At what pressure does LaCu4Pd (R3m) get a mean nearest-neighbour distance of 2.598 Å, within 0.003 Å? Calculations with PET-OMat-S in UPET 0.3.1 answer that. As for the grid, it covers 0, 3, 6, 9 and 12 GPa and nothing in between, since no other settings could be run.

First try: 0 GPa, which gives 2.649 Å. Given that pressure usually brings the atoms closer together and that the result is too high, 6 GPa is next. That run returned 2.616 Å. A straight line through the last two runs reaches the target at about 9.3 GPa. The nearest available setting is 9 GPa, which gives 2.600 Å. That matches 2.598 Å within tolerance, so the search is done.